The task: find, among 11 crystals of space group Pm-3n, a crystal whose density is 7.77 g/cm³ within 0.10 g/cm³. We run SevenNet-0 in SevenNet 0.13.0, one candidate at a time. The mean atomic mass of each candidate is already known and listed here.

```
candidate  mean atomic mass (u)
V3Sn                      67.88
Cu3As                     66.39
V3Co                      52.94
ZnPd3O4                   56.08
Cr3Ga                     56.43
Mn3As                     59.93
V3Sb                      68.65
V3Au                      87.45
Cr3Pt                     87.77
Mn3Si                     48.22
Nb3Sb                    100.12
```

Among crystals of space group Pm-3n, a higher mean atomic mass has mostly gone with a higher density in earlier results. That guides which candidate we try. Starting with Mn3Si, we get 7.26 g/cm³. Since that is too low, we choose ZnPd3O4, with a higher mean atomic mass of 56.08 u, and obtain 7.79 g/cm³. That matches the target 7.77 g/cm³ within the tolerance, so this is the crystal we wanted.